Calculations with mBJ in VASP 6.6.1 are used to find a suitable biaxial strain in the (001) plane for MgIr2O4 (spinel). The target is a band gap of 2.41 eV. The tolerance is 0.02 eV. The calculations start from structures that had already been relaxed with PBEsol. The available settings are limited to 0, +1, +2 and +3 %.

The first run is at 0 %. It gives 2.51 eV. With +2 %, the second run gives 2.36 eV. It is chosen because the first run, made at the end of the range, gave a value that is too high. Only one side of the range was left to search.

The last two results define a straight line. This line meets the target at about +1.3 %. The next run uses the nearest setting, +1 %, and gives 2.45 eV. The results for the neighbouring settings +1 % and +2 % enclose the target of 2.41 eV. Both lie outside the tolerance. The workflow reports +1 % as the closest, with 2.45 eV. A straight line through the two results crosses the target at about +1.4 %.